To find the thickness of a film with (110) faces that brings the net spin moment per atom of FePt (P4/mmm) to 1.675 μB (within 0.003 μB), I ran a series of WC calculations in FLEUR MaX-R8.1. The structures were relaxed beforehand with PBEsol, not with the method used for these values. The only settings I can do runs at are 3.8, 5.7, 7.6 and 9.5 Å.

First I tried 5.7 Å. That gives 1.723 μB. That is too high, and one run doesn't tell me which way to go, so I made a second run at 3.8 Å. It gives 1.780 μB. That step went the wrong way, so I tried 9.5 Å, on the other side. It gives 1.674 μB. Since this is within the tolerance, I ended the search here.